The volume per atom of WMoN2 (Pmm2) should come to 9.95 Å³, give or take 0.01 Å³. We vary the biaxial strain in the (010) plane and compute the volume per atom with LDA in VASP. We can only run the calculations at -1, -0.5, 0, +0.5 and +1 %.

The first run, at -0.5 %, gives 9.83 Å³.

The current value is too low, and stretching a crystal usually gives it more volume. We therefore try +0.5 % and get 9.95 Å³.

That is close enough to 9.95 Å³. The search stops after two runs.